The density of Al2Cu (I4/mmm) is to be brought to 4.80 g/cm³, within 0.02 g/cm³, by adjusting the pressure. Each run is a PBEsol calculation in VASP 6.6.1. Calculations are available at the following settings only: 0, 3, 6, 9 and 12 GPa.

The initial run is made at 0 GPa and gives 4.56 g/cm³. Given that pressure raises the density, a value that is too low points towards 3 GPa. The run at that setting gives 4.68 g/cm³. From the last two runs, a linear estimate puts the target at about 6.0 GPa. At 6 GPa, the nearest setting to this, the result is 4.79 g/cm³. That result lies within the tolerance, and the search is complete.